### On the pressure required for a prescribed change in volume per atom of CoPt (WC type)

At which pressure does the change in volume per atom of CoPt (WC type) come to -1.60 %, within 0.10 %? This is determined from MEAM calculations carried out in LAMMPS. Calculations can be carried out only at 2, 4, 6 and 8 GPa.

Starting at 6 GPa, the calculation returns -2.30 %. The value falls short of the target. Since one run does not indicate the direction of change, a second calculation is made at 8 GPa. It gives -3.00 %. A straight line through the last two runs reaches the target at about 4.0 GPa. The nearest available setting, 4 GPa, gives -1.57 %. This value meets the target of -1.60 % within the tolerance, and no further run is needed.